Calculations with PBE in VASP were made for one candidate after another, to find among 15 crystals that contain zirconium one with a volume per atom of 23.347 Å³ within 0.500 Å³.

For all candidates, the mean atomic mass had been known in advance:

| candidate | structure | mean atomic mass (u) |
|---|---|---|
| BaSrZr2S6 | P-6m2 | 60 |
| ZrZn4Si2GeN8 | P1 | 37 |
| Zr2HfTiN4 | Cmmm | 58 |
| ZrHfS4 | I4_1/a | 66 |
| Zr9V4Cr | P6_3/mmc | 77 |
| ZrSn2 | Fddd | 110 |
| ZrTi2N3 | P-3m1 | 38 |
| CaZr2PbO6 | I-42m | 53 |
| Zr5HfN6 | P-6m2 | 60 |
| ZrVSi2 | Cmmm | 50 |
| Zr6AlGa6Co16 | Fm-3m | 67 |
| ZrFeRe | Amm2 | 111 |
| Zr3TaSi2Ge2 | Fmmm | 82 |
| ZrHfSiGeO8 | Pm | 42 |
| LiZr2AsO6 | P4/mmm | 36 |

The choice of candidates followed earlier results for crystals that contain zirconium, in which a higher mean atomic mass mostly came with a larger volume per atom. Calculation began with LiZr2AsO6, whose volume per atom came out at 13.775 Å³. This was too low, so a crystal with a higher mean atomic mass came next: Zr3TaSi2Ge2, with 82 u. It gave 18.183 Å³. The value lay below the target. ZrSn2, with a higher mean atomic mass of 110 u, was calculated next and gave 23.139 Å³. With this result, the crystal that had been sought was found after three runs.